The shear strain between [110] and [001] is sought at which the maximum zone-centre phonon frequency without LO shift of CoSi2 (fluorite) comes to 345.79 cm⁻¹ (tolerance 0.50 cm⁻¹). Method: PET-OMat-S in UPET 0.3.1. Runs can be made at 0, +2.25, +4.5 and +6.75 % only.

The first run, at 0 %, gives 342.12 cm⁻¹.
With the extreme setting the value is too low, which leaves settings on one side only. +2.25 % comes next and gives 345.99 cm⁻¹.
The result is close enough to 345.79 cm⁻¹, so the search is complete after two runs.
By interpolation, exactly 345.79 cm⁻¹ corresponds to about +2.13 %.